### Finding the pressure that gives CoSbS (Pmn2_1) a set density

The aim is to find the pressure that gives CoSbS (Pmn2_1) a density of 7.29 g/cm³, to within 0.02 g/cm³. We run calculations with PBEsol in GPAW to find it. The runs are limited to 0, 2.5, 5 and 7.5 GPa.

The first result, at 0 GPa, is 7.16 g/cm³. It is known that pressure raises the density. The current value is too low, so the next setting was 5 GPa. This run gave 7.41 g/cm³. A linear estimate from the last two runs gives about 2.6 GPa. The closest setting we have is 2.5 GPa. The run there gives 7.29 g/cm³. This result is within the tolerance. The search took three runs in total.

The table below lists all runs in the order they were made.

```
pressure (GPa)  density (g/cm³)
0                          7.16
5                          7.41
2.5                        7.29
```